## Search of films that contain molybdenum for a set value of surface energy

A surface energy of 3.02 J/m², to within 0.08 J/m², is sought among 14 films that contain molybdenum. Each candidate in turn is calculated with PBEsol in Quantum ESPRESSO. Earlier calculations provide the mean nearest-neighbour distance of every candidate, as listed in the following table.

```
candidate       crystal structure    film  mean nearest-neighbour distance (Å)
Ta2W2Mo(010)                   Cm   6.7 Å                                2.701
Nb2WMo2(0001)                R-3m  13.8 Å                                2.659
Ti2Mo3(100)                  C2/m  12.7 Å                                2.576
InMo3Se3(0001)             P6_3/m   4.5 Å                                2.566
WMoN(11-20)                   R3m   7.2 Å                                2.041
MoB2(11-20)                P6/mmm   7.5 Å                                1.935
MoO2(001)                P4_2/mnm   5.4 Å                                1.893
TaNbW2Mo2(010)               Amm2   4.5 Å                                2.599
NbMoN2(11-20)               P-6m2   7.3 Å                                2.077
NbMo5(010)                   Cmmm   4.5 Å                                2.535
MoP(11-20)                WC type   8.0 Å                                2.397
ZrHfMo2C4(010)               C2/m   7.9 Å                                2.101
Ti3MoCN(010)                 Imm2   4.2 Å                                2.031
NbW2Mo(010)                  Cmm2   9.0 Å                                2.692
```

Among films that contain molybdenum, a larger mean nearest-neighbour distance has mostly gone with a higher surface energy in earlier results, and the choice of candidates is guided by this.

1. For NbMoN2(11-20), the first candidate, the surface energy comes out at 2.02 J/m².
2. That falls short, so the next candidate is NbMo5(010), with a larger mean nearest-neighbour distance of 2.535 Å. The calculation gives 2.92 J/m².
3. The last two results, taken on a straight line, point to a mean nearest-neighbour distance of about 2.586 Å. Of those still untried, Ti2Mo3(100) (2.576 Å) lies closest, and it gives 2.52 J/m².
4. The result for Ti2Mo3(100) moved away from the target, against the rule of thumb, so mean nearest-neighbour distance is not all that counts. The search continues. Since the result falls short of the target, Ta2W2Mo(010) is chosen next for its larger mean nearest-neighbour distance of 2.701 Å. Its value is 3.28 J/m².
5. On a straight line through the two latest results, the target corresponds to a mean nearest-neighbour distance of about 2.658 Å. Among the remaining candidates Nb2WMo2(0001) is nearest, with 2.659 Å. Its value is 3.55 J/m².
6. This goes against the rule of thumb: Nb2WMo2(0001) lies further from the target, showing that mean nearest-neighbour distance is not the whole story. The search goes on. Since the result exceeds the target, TaNbW2Mo2(010) is chosen next for its smaller mean nearest-neighbour distance of 2.599 Å. Its value is 3.05 J/m².

This crystal matches the target within the tolerance and is the one sought.